## Searching crystals of four elements for a given formation energy

This search runs through 13 crystals of four elements one by one. It stops at a formation energy of −1.6067 eV/atom, within 0.0600 eV/atom. All calculations use LDA in SIESTA.

Below, each candidate appears with its known mean atomic mass.

| candidate | structure | mean atomic mass (u) |
|---|---|---|
| KBaInP2 | P-4m2 | 70.64 |
| Zn5CdTe3S3 | P3m1 | 76.52 |
| InSnBiTe4 | R3m | 136.13 |
| Al2In3As3P2 | R3m | 68.51 |
| SiGePb2O8 | C2/m | 53.59 |
| Hf3Ti3Al2Ni | Amm2 | 87.97 |
| ZnCdGeO4 | Imma | 44.92 |
| Ti2Mo2CN | I-4m2 | 52.28 |
| Ta2PdSeS5 | Cm | 78.62 |
| SrSn2PbO6 | P4/mmm | 62.82 |
| RbCaLi2Se4 | I4mm | 56.91 |
| Mg3TeSeS | P3m1 | 51.92 |
| CsRbW4N12 | F-43m | 62.32 |

The choice is guided by earlier results for crystals of four elements. There, a higher mean atomic mass usually means a higher formation energy.

1. The search starts with Hf3Ti3Al2Ni. The result is −0.3020 eV/atom.
2. The value lies above the target. A candidate with a lower mean atomic mass is needed. ZnCdGeO4, at 44.92 u, gives −1.6626 eV/atom.

This crystal fits the requirement. No further candidates are needed.